Question: at which biaxial strain in the (010) plane does the density of NbPb2BiO6 (Amm2) reach 8.11 g/cm³, within 0.01 g/cm³? Calculations with r2SCAN in VASP answer it. Runs are possible only at the following settings: -3, -2, -1 and 0 %.

Starting at -1 %, the result is 8.03 g/cm³. The result so far is too low. As stretching a crystal usually lowers its density, the search moves to -2 %, which yields 8.11 g/cm³. This lies within the tolerance of the target, so no further run is needed. Total: two runs.